### Biaxial strain in the (100) plane and the in-plane stress of YSc2In2N5 (Immm)

For YSc2In2N5 (Immm), the aim is an in-plane stress of 6.98 GPa within 0.70 GPa, reached by varying the biaxial strain in the (100) plane. The runs use MACE-MPA-0 in MACE. Runs can be carried out at -2, -1, +1 and +2 %, and at no other setting.

At -1 %, the initial run gives -3.49 GPa. The value obtained so far is too low. Since more stretching needs more tensile stress, the next run uses +2 %, which gives 6.87 GPa. This satisfies the tolerance, which concludes the search.